The task is to find, among 11 crystals of space group Fm-3m, the one with a band gap of 2.89 eV within 0.20 eV. Calculations with HSE06@PBE in GPAW treat the candidates one by one. The geometries rest on a prior relaxation with r2SCAN, a different method from the one used for the values.

Each candidate comes with a known mean atomic mass, given below.

```
candidate	mean atomic mass (u)
ZrSn2PbO6	63.18
Cs2LiYCl6	57.44
Cs2GeF6	50.27
Cs2PtBr6	104.48
NaBiF6	43.24
Li3InF6	24.96
Cs2SeBr6	91.58
Rb2KAsF6	39.89
Ca2ZrPbO6	47.46
Sr2MgWO6	47.94
Sr2ZrHfO6	54.09
```

For crystals of space group Fm-3m, earlier results link a higher mean atomic mass to a smaller band gap in most cases. The choice of the next candidate follows this trend.

A calculation for Cs2GeF6, the first candidate, gives a band gap of 8.69 eV.

Since the value lies above the target, the search picks Cs2SeBr6, whose mean atomic mass of 91.58 u is higher. It gives 2.66 eV.

That is too low, so the next candidate has a lower mean atomic mass: ZrSn2PbO6, with a mean atomic mass of 63.18 u. It gives 2.86 eV.

This matches the target of 2.89 eV, and the search ends after three runs.